The question here is which of 12 crystals that contain aluminium reaches a minimum direct gap of 1.29 eV, give or take 0.09 eV. We calculated the minimum direct gap one candidate at a time, using PBE+D3(BJ) in CP2K 2026.2.

From earlier calculations we already know the mean nearest-neighbour distance for every candidate. These values are shown here:

| candidate | mean nearest-neighbour distance (Å) |
|---|---|
| GaAlN2 (R-3m) | 2.0567 |
| AlIn2P3 (P3m1) | 2.4504 |
| AlGaIn2N4 (I-4) | 1.9774 |
| AlIn2P3 (I-4m2) | 2.4639 |
| Al3InSbAs3 (Ima2) | 2.5153 |
| GaAlSb2 (P3m1) | 2.6639 |
| AlB4P5 (Cm) | 1.9974 |
| AlInAs2 (R3m) | 2.5017 |
| Al4As3P (P-4m2) | 2.4253 |
| MgAlInO4 (R3m) | 1.9477 |
| Al5Sb3AsP (R3m) | 2.5124 |
| Al5SbAs3P (Cm) | 2.4437 |

Among crystals that contain aluminium, earlier results show that a smaller minimum direct gap is mostly found where the mean nearest-neighbour distance is larger. This guided our choice. We started with GaAlN2, which gives 2.73 eV. This is too high, so next we tried a crystal with a larger mean nearest-neighbour distance: AlInAs2, whose mean nearest-neighbour distance is 2.5017 Å. It gives 0.49 eV. The linear estimate from the last two results is a mean nearest-neighbour distance of about 2.3428 Å. We chose Al4As3P, the nearest of those left at 2.4253 Å, and got 1.51 eV. A straight line through the last two results puts the target at a mean nearest-neighbour distance of about 2.4418 Å. Of the candidates left, Al5SbAs3P comes nearest (2.4437 Å), and it gives 1.22 eV. This crystal fits the target of 1.29 eV, and the search ends after four runs.